This search looks for a Fermi velocity of 3.132 ×10⁵ m/s, within 0.200 ×10⁵ m/s, among 16 crystals of four elements. Each candidate is calculated in turn with PW91 in FLEUR MaX-R8.1. Before computing these properties, we relaxed each structure with PBEsol.

For guidance, the known mean atomic mass of each candidate appears below.

```
candidate  structure  mean atomic mass (u)
TiAlCoCu        P4mm                 49.33
TaRuWMo        F-43m                140.45
AlCoNiRh       I-4m2                 61.88
MnAgPtPb       F-43m                141.27
CdAuPdPt        P2/m                152.72
TiNbCN          P3m1                 41.70
AlGaAsN         Pmm2                 46.41
MnGaAgPt       F-43m                106.90
InBAsP          Pmm2                 57.88
ScZrVMn         Pmmm                 60.52
ScZrTaV         Pmm2                 92.02
ZnPdRuPb        P4mm                120.02
GaSbAsN         Pmm2                 70.10
ZrNbCN          P3m1                 52.54
TiVSiGe           Pm                 49.88
MnAlAgPt       F-43m                 96.22
```

Previous results on crystals of four elements indicate that the Fermi velocity is mostly higher where the mean atomic mass is higher. The search relies on this trend. We start with CdAuPdPt, which gives 5.941 ×10⁵ m/s. The result is too high. We therefore pick a crystal with a lower mean atomic mass: GaSbAsN, at 70.10 u. It gives 5.619 ×10⁵ m/s. The value lies above the target, so we move to a lower mean atomic mass. TiNbCN has 41.70 u and gives 2.440 ×10⁵ m/s. By a linear estimate, the target corresponds to a mean atomic mass of about 47.88 u. TiAlCoCu, at 49.33 u, is the nearest remaining choice. It yields 3.011 ×10⁵ m/s. The target, 3.132 ×10⁵ m/s, is thus met by this crystal. In total the search took four runs.